Finding a target work function among films with (100) faces that contain germanium

Here we have 10 films with (100) faces that contain germanium. We want one whose work function is 4.466 eV, give or take 0.020 eV. The runs use PBE in GPAW, one candidate at a time.

For each candidate, earlier calculations provide the mean nearest-neighbour distance. The following table collects them.

```
candidate	crystal structure	film	mean nearest-neighbour distance (Å)
MgMnGe(100)	P4/nmm	3.9 Å	2.54
HfTiSi2Ge2(100)	C2	8.8 Å	2.61
Ti2SiGe3(100)	C2	6.5 Å	2.59
NiPtGe(100)	I-4m2	3.9 Å	2.38
Si2GeSnC2(100)	I-4m2	7.0 Å	2.02
CoIrSiGe(100)	P2_1	9.3 Å	2.34
LuYAlGe2Sn(100)	–	10 Å, Lu at the surface	2.79
TiTaSi2Ge2(100)	C2	4.3 Å	2.60
NiGe(100)	Pnma	10.8 Å	2.37
Co2SiGe(100)	C2/m	11.6 Å	2.32
```

Among films with (100) faces that contain germanium, a larger mean nearest-neighbour distance mostly goes with a smaller work function. Earlier results show this. It guides our choice. First we calculate Si2GeSnC2(100). Its work function is 4.537 eV. This is too high. So we pick a crystal with a larger mean nearest-neighbour distance: Co2SiGe(100), with 2.32 Å. It gives 4.463 eV. With this crystal the search is complete.